This study searches for the thickness of a film with (001) faces that brings the work function of TiCoSi (Pnma) to 3.731 eV, to within 0.005 eV, using rev-vdW-DF2 calculations in CP2K. All crystals were first relaxed with PBE, and the calculations were then performed on the relaxed structures. Only the settings 3.4, 6.9, 10.3 and 13.8 Å were available for the runs.

Starting from 6.9 Å, the first result is 3.812 eV.

To learn which way the value moves, a second run is made at 13.8 Å, since the result so far is too high. This run gives 3.730 eV. The value is close enough to the target, and the search ends after two runs.